Screening crystals that contain chromium for a given bulk modulus

Which of these 11 crystals that contain chromium comes to a bulk modulus of 256 GPa, within 4 GPa? Each is calculated in turn with PBEsol using Quantum ESPRESSO.

The candidates and their mean nearest-neighbour distances, as found in earlier calculations, are these:

```
candidate	mean nearest-neighbour distance (Å)
SrCrO3 (cubic perovskite)	2.0480
Cr3W (Fm-3m)	2.5226
VCr3 (Fm-3m)	2.4626
Cr3GaO (Pm-3m)	2.0470
V3Cr (Fm-3m)	2.5252
Cr3AlN (Pm-3m)	2.0477
Cr3Si (Pm-3n)	2.2979
CrW (CsCl type)	2.5933
CrW3 (Fm-3m)	2.6697
CaCrO4 (I4_1/amd)	1.7653
CrFe (CsCl type)	2.4155
```

Earlier results for crystals that contain chromium show that those with a larger mean nearest-neighbour distance mostly have a higher bulk modulus. This guides the choice among the candidates.

First comes Cr3W, whose bulk modulus is 288 GPa.

Too high. The next candidate should have a smaller mean nearest-neighbour distance, so we take CrFe (2.4155 Å). Its result is 254 GPa.

With a value this close to the target of 256 GPa, this crystal is the answer, found after two runs.